In this section, the strain along [010] under uniaxial stress was sought at which the band gap of Mg2Al3GaO8 (Cm) reached 3.343 eV to within 0.005 eV. The runs were made with PBEsol in VASP. Calculations could be performed at -2.4, -1.2, 0, +1.2 and +2.4 %, and at these settings alone.

At 0 %, the first calculation yielded 3.370 eV. As the result lay above the target and the direction was not yet known, a second run was made at +2.4 %. This gave 3.311 eV. A straight line through the last two runs reached the target at about +1.1 %. The nearest available setting was +1.2 %, which gave 3.342 eV. With this value inside the tolerance, the search was complete after three runs.